## Searching crystals of four elements for a given maximum zone-centre phonon frequency without LO shift

Out of 9 crystals of four elements, we want the one with a maximum zone-centre phonon frequency without LO shift of 672.36 cm⁻¹, within 10.00 cm⁻¹. Candidates are calculated in turn with PET-OMAD-S, using UPET 0.3.1.

We already have the bulk modulus for all candidates from earlier calculations. Here they are.

| candidate | structure | bulk modulus (GPa) |
|---|---|---|
| TaMo4CN4 | P-6m2 | 330.35 |
| YScAl2N4 | P2/m | 197.20 |
| YAlIn2N4 | I4/mmm | 175.73 |
| Al2In3Sb3N2 | Imm2 | 73.51 |
| Mg2ZrTiS6 | R3 | 74.95 |
| Ti3VC2N2 | R-3m | 273.74 |
| ZrTiMo4N6 | P-3m1 | 310.06 |
| GaInAs2N4 | P3m1 | 124.19 |
| ScAlGa2N4 | Cmmm | 218.02 |

Among crystals of four elements, a higher bulk modulus has mostly gone with a higher maximum zone-centre phonon frequency without LO shift in earlier results. That guides which candidate we try.

1. For Al2In3Sb3N2, the first candidate, the maximum zone-centre phonon frequency without LO shift is 468.78 cm⁻¹.
2. Below the target, so a higher bulk modulus is next: YScAl2N4 with 197.20 GPa. Result: 677.95 cm⁻¹.

So this crystal is the one we were looking for.